We search 13 crystals of two elements for a density of 11.6 g/cm³, allowing 0.4 g/cm³. One candidate at a time is calculated with MS2 in VASP 6.6.1.

For all candidates, the mean atomic mass is known in advance:

| candidate | mean atomic mass (u) |
|---|---|
| Hf3Pd5 (P4/mmm) | 133.4 |
| FePd (R-3m) | 81.1 |
| Si3Ge5 (P3m1) | 55.9 |
| V3Pb (Pm-3n) | 90.0 |
| AgRu (R-3m) | 104.5 |
| ZrN (rock salt) | 52.6 |
| Li3N (P6_3/mmc) | 8.7 |
| W3Mo2 (Fmmm) | 148.7 |
| CuAg (P4/mmm) | 85.7 |
| Cu3Pt (Cu3Au type) | 96.4 |
| TlPd3 (I4/mmm) | 130.9 |
| HgO (rock salt) | 108.3 |
| TiB2 (P6/mmm) | 23.2 |

Earlier results for crystals of two elements show that those with a higher mean atomic mass mostly have a higher density. This guides the choice of the next candidate. The calculation for V3Pb, the first candidate, gives 9.7 g/cm³. Too low, so we move to a higher mean atomic mass. For HgO, with 108.3 u, the result is 12.5 g/cm³. From a straight line through the two latest results, the target lies at a mean atomic mass of roughly 102.4 u. We take AgRu, with 104.5 u, and obtain 11.7 g/cm³. This is the crystal sought. It was found after three runs.